Target for Ga4In4As3P5 (Cm): a band gap of 1.046 eV, within 0.005 eV. I vary the strain along [010] under uniaxial stress and calculate each setting with HSE06 in VASP 6.6.1. Structure relaxation was done earlier, with PBE. I can only run the calculations at -0.8, 0, +0.8 and +1.6 %.

Run 1, at 0 %, gives 1.096 eV. That is too high, and one run does not tell me which way to move, so I try −0.8 % next. It gives 1.099 eV.

Moving this way makes it worse, so the next run is at +1.6 % instead. Result: 1.001 eV. Taking the last two points as a straight line puts the target at roughly +0.50 %, so I go to +0.8 %, the nearest setting. It gives 1.049 eV. That is inside the tolerance, and I need no further runs.